Target: a density of states near the Fermi level of 0.789 states/eV per atom for TaTe2 (P6_3/mmc), to within 0.010 states/eV per atom, by varying the number of layers. Calculations were done with PBE in VASP 6.6.1. Before the calculations, the structures were relaxed using PBE+D3(BJ). The settings open to us are limited to 1, 2, 3 and 5 layers.

A first calculation at 1 layer yields 1.011 states/eV per atom. Starting from an extreme setting gave a value above the target. That leaves only the settings on one side, and 3 layers comes next, at 0.829 states/eV per atom. The result moved towards the target without reaching it. Going further, to 5 layers, gives 0.796 states/eV per atom. That meets the tolerance, and the search finishes after three runs.